For Al3CoCu (P3m1), the biaxial strain in the (11-20) plane is sought at which the volume per atom equals 13.933 Å³ to within 0.020 Å³. Each run uses CHGNet 0.3.0 in the chgnet package. Calculations are available only at -2, -1, 0, +1 and +2 %.

The search begins at 0 %, with a result of 14.132 Å³. Given that stretching a crystal usually gives it more volume and that the present value is too high, the next run uses -1 %. Its result is 14.039 Å³. A linear estimate from the last two runs places the target near -2.1 %. The closest setting that can be run is -2 %, and it gives 13.929 Å³. The target value 13.933 Å³ is reached within the tolerance, which ends the search.